I want to find, among 12 crystals of the CsCl type, one with an elastic constant C11 of 68.24 GPa, within 10.00 GPa. I compute the candidates one after another with PBEsol in VASP. The table below lists the mean nearest-neighbour distance of each candidate, taken from earlier calculations.

\begin{tabular}{lr}
\hline
candidate & mean nearest-neighbour distance (Å) \\
\hline
WSi & 2.6263 \\
BeNi & 2.2376 \\
RbBr & 3.5294 \\
NiGe & 2.5375 \\
BeCu & 2.3078 \\
CdAu & 2.8780 \\
MnSi & 2.3965 \\
ZnIr & 2.5940 \\
GdCd & 3.2161 \\
LaIn & 3.3730 \\
LiTl & 2.9603 \\
ErZn & 3.0365 \\
\hline
\end{tabular}

In earlier results for crystals of the CsCl type, the ones with a larger mean nearest-neighbour distance have mostly shown a lower elastic constant C11. This guides which candidate I try next.

My first calculation is for WSi. It gives 293.96 GPa.

Too high. The next candidate has a larger mean nearest-neighbour distance: LaIn (3.3730 Å). The result is 65.76 GPa.

LaIn meets the target of 68.24 GPa with 65.76 GPa. The search took two runs.